Which of the crystals that contain arsenic has the wanted bulk modulus

We search 12 crystals that contain arsenic for a bulk modulus of 43.89 GPa, within 3.00 GPa, calculating one candidate at a time with MACE-MPA-0 in MACE.

Each candidate has already had its mean nearest-neighbour distance calculated, and these earlier results are summarised below.

| candidate | mean nearest-neighbour distance (Å) |
|---|---|
| Ga2In2Sb3As (Pm) | 2.6748 |
| CeAsO4 (I4_1/a) | 1.8583 |
| Eu3Zn6As5P (P31m) | 2.6249 |
| MgCdGe2As4 (I-4) | 2.5244 |
| Al2GaIn9As12 (Cm) | 2.5990 |
| AlGaIn2SbAs3 (R3m) | 2.5598 |
| In6As5P (P3m1) | 2.6549 |
| Al4Ga2As5P (P3m1) | 2.4581 |
| Al7As3P4 (R3m) | 2.4074 |
| Ga8SbAsP6 (Cm) | 2.4024 |
| Co3Ni3As4P2 (Cm) | 2.2645 |
| AlGa2Sb3As4P2 (Cm) | 2.5107 |

Within crystals that contain arsenic, those with a larger mean nearest-neighbour distance have in earlier results mostly shown a lower bulk modulus, so the mean nearest-neighbour distance serves as a guide when choosing among the candidates.

The search starts with CeAsO4, for which the result is 118.69 GPa.

The result is too high, so we pick Ga8SbAsP6, which has a larger mean nearest-neighbour distance of 2.4024 Å. Its calculation gives 73.68 GPa.

Since the result is above the target, we turn to a crystal with a larger mean nearest-neighbour distance, namely Eu3Zn6As5P (2.6249 Å). It gives 60.73 GPa.

The value is too high. A larger mean nearest-neighbour distance should help, so we take Ga2In2Sb3As, whose mean nearest-neighbour distance is 2.6748 Å, and obtain 45.23 GPa.

The search is thus finished after four runs, since this crystal is the one we set out to find.